8 films that contain tellurium are candidates. Target minimum direct gap: 0.715 eV, within 0.060 eV. Each is calculated in turn with PBEsol+D3 in SIESTA 5.4.2. The mean nearest-neighbour distance of each candidate is known from earlier calculations.

| candidate | crystal structure | film | mean nearest-neighbour distance (Å) |
|---|---|---|---|
| HgCdTe2(100) | Pmn2_1 | 6.9 Å | 2.7684 |
| Zn2TeSe(10-10) | – | 7 Å, Se at the surface | 2.4588 |
| HgTe(10-10) | wurtzite | 16.0 Å | 2.7770 |
| CdTe(11-20) | wurtzite | 9.2 Å | 2.7661 |
| Hg5TeSe4(100) | I-4m2 | 8.8 Å | 2.6308 |
| Zn3Te2Se(11-20) | P3m1 | 4.3 Å | 2.5027 |
| ZnHg2Te3(010) | Imm2 | 6.9 Å | 2.7054 |
| ZnTe(10-10) | – | 7 Å, Te at the surface | 2.5812 |

For films that contain tellurium, earlier results link a larger mean nearest-neighbour distance mostly to a smaller minimum direct gap, which guides the next choice.

ZnTe(10-10) first: 1.942 eV. This is too high, so a crystal with a larger mean nearest-neighbour distance is taken next: HgTe(10-10), whose mean nearest-neighbour distance is 2.7770 Å. It gives 0.693 eV. This crystal meets the target of 0.715 eV within tolerance. Search ends.